Finding a wanted defect formation energy among indium vacancies

Using SevenNet-0 in SevenNet, the defect formation energy is calculated for candidates from a set of 15 indium vacancies, one after another, until one reaches 5.63 eV within 0.20 eV.

Earlier calculations give the outward shift of the neighbours of each candidate, as listed in the following table.

| candidate | crystal structure | defect | mean outward shift of neighbours (Å) |
|---|---|---|---|
| Ga2In3As5 | R3m | In vacancy (site 2 of 3), cell of 29 atoms | -0.4 |
| InCuO2 | P6_3/mmc | In vacancy, cell of 31 atoms | 0.2 |
| AlIn5N6 | P3m1 | In vacancy (site 1 of 5), cell of 35 atoms | 0.2 |
| In5As3P2 | R3m | In vacancy (site 5 of 5), cell of 29 atoms | -0.2 |
| In3AsP2 | I-4m2 | In vacancy (next to 4 P), cell of 29 atoms | -0.3 |
| In2AsP | R3m | In vacancy (next to 1 As and 3 P), cell of 27 atoms | -0.3 |
| Al2InN3 | Cm | In vacancy (site 1 of 2), cell of 35 atoms | 0.0 |
| AlIn4P5 | Cm | In vacancy (site 4 of 4), cell of 29 atoms | -0.4 |
| InBO3 | R-3c | In vacancy, cell of 39 atoms | 0.1 |
| AlIn2Cu3O6 | C2/m | In vacancy, cell of 35 atoms | 0.2 |
| Al3InN4 | Pm-3m | In vacancy, cell of 31 atoms | 0.0 |
| Al2GaInO6 | R3 | In vacancy, cell of 39 atoms | 0.1 |
| AlIn2As3 | I-4m2 | In vacancy, cell of 29 atoms | -0.3 |
| AlInSbAs | R3m | In vacancy (next to 1 As and 3 Sb), cell of 31 atoms | -0.4 |
| In3SbAsP | Imm2 | In vacancy (next to 2 As and 2 P), cell of 29 atoms | -0.3 |

Earlier results for indium vacancies indicate that the outward shift of the neighbours and the defect formation energy mostly rise together. Candidates with a larger outward shift of the neighbours are therefore expected to have a higher defect formation energy.

The first calculation is made for the In vacancy in Al2GaInO6 and yields 6.98 eV. This is too high, so the next candidate should have a smaller outward shift of the neighbours: the In vacancy in Al2InN3, with 0.0 Å. It gives 5.45 eV. Since this result is within the tolerance of the target value, the search among the candidates is complete.